For RhGe (CsCl type), we search for the shear strain between [110] and [001] that gives a mean nearest-neighbour distance of 2.66 Å within 0.01 Å. The calculations use PBE in CP2K 2026.2. Calculations are possible at 0, +2.25, +4.5 and +6.75 % and at no intermediate or further settings.

We start at 0 % and obtain 2.68 Å.

A first result above the target at the outermost setting leaves only one direction open. The search therefore turns to +2.25 % and finds 2.65 Å. The result meets the target within the tolerance, and the search stops after two runs.